Among 13 crystals that contain sulfur, a crystal with a band gap of 1.4 eV, within 0.1 eV, is sought. Candidates are calculated one after another with r2SCAN+rVV10, using VASP. The crystal structures had been relaxed with HSE06+D3 beforehand. The mean atomic mass is already known for each candidate and is listed in the following table.

| candidate | structure | mean atomic mass (u) |
|---|---|---|
| CS14 | R-3m | 30.72 |
| GaS | P6_3/mmc | 50.89 |
| As2Te2S | R-3m | 87.42 |
| C4S3Cl4 | P-1 | 26.00 |
| WS2 | P6_3/mmc | 82.65 |
| H2C4SN | P2_1/c | 12.02 |
| Sb2S3 | Pnma | 67.94 |
| H15C14SO | P-1 | 7.46 |
| La2Te2S | R-3m | 113.02 |
| P2Te2S | R-3m | 69.84 |
| Bi2Te2S | R-3m | 141.04 |
| CS2 | Pnma | 25.38 |
| In4Sb4SeS3 | Cm | 93.46 |

The choice of the next candidate is guided by earlier results for crystals that contain sulfur, in which a higher mean atomic mass is mostly accompanied by a smaller band gap.

The first candidate is As2Te2S, with a calculated band gap of 0.7 eV.

As the value is too low, a candidate with a lower mean atomic mass is selected, namely Sb2S3, with 67.94 u. Its result is 1.5 eV.

With this result inside the tolerance, the search identifies this crystal as the one sought.